Matching a target formation energy among crystals that contain niobium

The task is to find, among 10 crystals that contain niobium, one with a formation energy of -1.7239 eV/atom ± 0.1000 eV/atom. Candidates are calculated one by one with vdW-DF-cx in SIESTA. Earlier calculations give the mean nearest-neighbour distance for each candidate. They are listed below.

| candidate | mean nearest-neighbour distance (Å) |
|---|---|
| NbO2F (Amm2) | 1.926 |
| NbMo2 (Fmmm) | 2.713 |
| Nb2CoNiSi2 (R-3m) | 2.396 |
| NbPtTe2S2 (P2/m) | 2.568 |
| Nb2NiRuSi2 (R-3m) | 2.476 |
| LiNbAlBiO6 (Pm) | 1.958 |
| NbIr (P4/mmm) | 2.789 |
| NbTeSe (P6_3mc) | 2.682 |
| NbPt2Se6 (C2/m) | 2.556 |
| TiNbN2 (Pmm2) | 2.173 |

Among crystals that contain niobium, those with a larger mean nearest-neighbour distance mostly have a higher formation energy. Earlier results show this. The search uses it.

The search starts with NbPt2Se6, whose formation energy is -0.4197 eV/atom.

The result is above the target, so a crystal with a smaller mean nearest-neighbour distance comes next. This is TiNbN2, with 2.173 Å. Its result is -1.6913 eV/atom.

This crystal meets the target of -1.7239 eV/atom. The search stops here.